**Finding a crystal with a given maximum atomic spin moment among crystals that contain platinum**

Calculations with r2SCAN+rVV10 in VASP are used to search 17 crystals that contain platinum. The target is a maximum atomic spin moment of 0.87 μB, with a tolerance of 0.10 μB. One candidate is calculated at a time. A prior relaxation with PBEsol provided the crystal structures.

For each candidate, the density of states near the Fermi level has already been calculated. We collect these values here.

```
candidate      structure  DOS within 0.2 eV of the Fermi level (states/eV per atom)
Al4CoNiPt2          I4mm                                                        0.3
MnAgPtSn           F-43m                                                        0.3
Fe2Co3Pt           P-3m1                                                        0.8
FeNi2Pt             Pmma                                                        0.6
FePt              P4/mmm                                                        0.7
Fe2PdPt           I4/mmm                                                        0.6
Co5Ni4Pt            P3m1                                                        0.9
Fe2NiPt             Cmmm                                                        0.6
CoNiPt              P3m1                                                        1.0
CoCuPtRu            P4mm                                                        1.0
MnFe6Pt           P4/mmm                                                        0.6
Co2NiPt           P4/mmm                                                        0.8
Co2Ni2Pt            R-3m                                                        1.0
Ni2Pt               Immm                                                        1.1
NiCuPt      half-Heusler                                                        1.1
NiPd2Pt             Pmm2                                                        1.0
Fe2CoPt             Pmmm                                                        0.8
```

Earlier results suggest a rule that holds for crystals that contain platinum. Where the density of states near the Fermi level is higher, the maximum atomic spin moment is mostly smaller. We follow this rule in choosing candidates.

1. First, FePt is calculated. Its maximum atomic spin moment is 3.01 μB.
2. The result lies above the target. We therefore turn to a crystal with a higher density of states near the Fermi level: NiCuPt, at 1.1 states/eV per atom. Its value is 0.80 μB.

This is the crystal we were looking for.